The question here is at which share of Rb replaced by Ag the bulk modulus of RbBr (rock salt) reaches 35.32 GPa, within 2.00 GPa. I answered it with PBEsol calculations in VASP. The calculations can only be done at 0, 25, 75 and 100 %.

A first run is made at 100 %. It gives 52.46 GPa. A value above the target at the end of the range leaves only one direction open. The run with 75 % comes next and gives 35.50 GPa. The target of 35.32 GPa is met within the tolerance. The search took two runs.